The aim is to find, among 8 films that contain zirconium, one with an electron affinity of 5.01 eV ± 0.10 eV. Candidates are calculated one by one with LDA in VASP.

For each candidate, the band gap from earlier calculations is shown in the table.

```
candidate	crystal structure	film	band gap (eV)
CaZrO3(11-20)	P3m1	7.1 Å	3.527
Zr2Hf3O10(100)	–	9 Å, Zr at the surface	2.986
ZrTi3O8(010)	Cmmm	9.8 Å	1.510
ZrSiO4(110)	I4_1/amd	7.0 Å	4.225
ZrHfNi2Sn2(11-20)	R3m	4.2 Å	0.285
ZrSi3O8(100)	Cmmm	8.9 Å	1.919
Zr2TeSO2(100)	P2_1	11.6 Å	0.944
ZrTiO4(100)	P2_1	9.7 Å	2.493
```

The choice is guided by earlier results for films that contain zirconium. In these, the electron affinity is mostly smaller where the band gap is larger. The first candidate is ZrTi3O8(010). Its electron affinity comes out at 5.83 eV. The result exceeds the target. We move to ZrTiO4(100), with a larger band gap of 2.493 eV, and get 5.06 eV. This is the crystal sought. The search ends after two runs.